At which pressure does the minimum direct gap of BN (zinc blende) reach 11.162 eV, within 0.005 eV? Calculations with G0W0@PBE in VASP answer this. All structures were taken after a relaxation with PBEsol. Calculations are available only at the following settings: 0, 2, 4, 6 and 8 GPa.

A first calculation at 0 GPa yields 11.059 eV. The opening run took the outermost setting and fell short of the target. This leaves a single direction open. Moving to 4 GPa gives 11.119 eV. Drawing a straight line through the last two results puts the target near 6.9 GPa. At the nearest setting, 6 GPa, the result is 11.151 eV. The last step went the right way but not far enough, so 8 GPa comes next. It gives 11.176 eV. Between the neighbouring settings 6 GPa and 8 GPa the result passes the target value of 11.162 eV, but neither lies within the tolerance. The best available setting is 6 GPa, which gives 11.151 eV. Interpolating linearly puts the target at about 6.9 GPa.

The runs described above are gathered here, with the earliest first.

```
pressure (GPa)  minimum direct gap (eV)
0                                11.059
4                                11.119
6                                11.151
8                                11.176
```